## Selecting by basal-plane Drude plasma energy among crystals of space group P4/mmm

My question here is which of 13 crystals of space group P4/mmm reaches a basal-plane Drude plasma energy of 10.15 eV, with a tolerance of 0.20 eV. I answered it by calculating candidates one after another with PBEsol in the unnamed plane-wave code.

The following table summarises the Fermi velocity of each candidate, taken from calculations carried out earlier.

```
candidate  mean Fermi velocity (×10⁵ m/s)
NbW3                                 7.89
In2Ir                                8.13
InNiAu2                              5.35
Al2CuAg                              8.80
Cu2AgRh                              4.55
AgMo3                                3.46
HfNbSi2                              3.99
InNiCu2                              5.97
Ti3In                                1.93
Al3Ag                               11.08
NbPtRu2                              4.58
HfVGe2                               2.52
NbVMo2                               6.84
```

Earlier results for crystals of space group P4/mmm show that those with a higher Fermi velocity mostly have a higher basal-plane Drude plasma energy. I use this to guide the choice of the next candidate. For NbPtRu2, the first candidate, I obtain 6.26 eV. As the value is too low, I went on to Al2CuAg, whose Fermi velocity of 8.80 ×10⁵ m/s is higher. The calculation gives 8.21 eV. Since the value falls short of the target, the next candidate should have a higher Fermi velocity. I chose Al3Ag (11.08 ×10⁵ m/s) and obtained 10.01 eV. This crystal is the one sought, and three runs were enough to find it.